### Tuning the ionisation energy of Mg2PBr (R3m) by thickness of a film with (11-20) faces

Runs with HSE06@PBE in GPAW are used to find the thickness of a film with (11-20) faces at which Mg2PBr (R3m) reaches an ionisation energy of 5.837 eV. A deviation of up to 0.010 eV is accepted. Structure relaxation was done separately, with PBE. Calculations can be done for 4.2, 8.5, 12.7 and 16.9 Å and for no other setting.

The search begins with a run at 8.5 Å, which gives 5.738 eV. This is too low. One run does not show which way to go. A second run at 12.7 Å gives 5.602 eV. The result moved away from the target. Reversing the direction, we run at 4.2 Å and get 5.838 eV. This is within the tolerance of the target, 5.837 eV. The search ends here, after three runs.

Here are the runs described above, listed in the order made.

| thickness (Å) | ionisation energy (eV) |
|---|---|
| 8.5 | 5.738 |
| 12.7 | 5.602 |
| 4.2 | 5.838 |